We want the number of layers that brings the electron affinity of CdCl2 (R-3m) to 3.977 eV, to within 0.020 eV. Calculations with r2SCAN+D3(BJ) in VASP are used to find it. In this workflow the setting can take the values 1, 2, 3 and 5 layers and nothing in between.

Our first setting is 2 layers. The result is 3.894 eV.

The result lies below the target. A second run at 3 layers is needed to find the direction, and it gives 3.981 eV. The result is within the tolerance, which ends the search.